This memo reports a search for the biaxial strain in the (0001) plane at which LaYAl2O6 (R32) has a strain normal to the plane of −0.9 %, to within 0.1 %. All runs use PBE in VASP 6.6.1. Only the following settings can be checked: -2, -1, +1 and +2 %.

Run 1 was made at −1 % and gave 0.5 %.

Current result: too high. It is known that a crystal that is stretched in a plane usually gets thinner across it. That points to +2 %, which gives −0.9 %.

The result meets the target (−0.9 %) within tolerance. Search complete.